Tuning the lattice parameter a of CoSe (NiAs type) by pressure

For CoSe (NiAs type), the lattice parameter a should reach 3.5380 Å, give or take 0.0040 Å. The setting varied is the pressure, and each run uses PET-OMat-S in UPET. Runs are available only at the following settings: 0, 2, 4 and 8 GPa.

The search starts at 2 GPa, which gives 3.5938 Å.

At this point the value is too high. We know that pressure usually shortens the lattice parameters. Following that, the next choice is 8 GPa, and the result is 3.5379 Å.

This is close enough to 3.5380 Å, so no further runs are needed.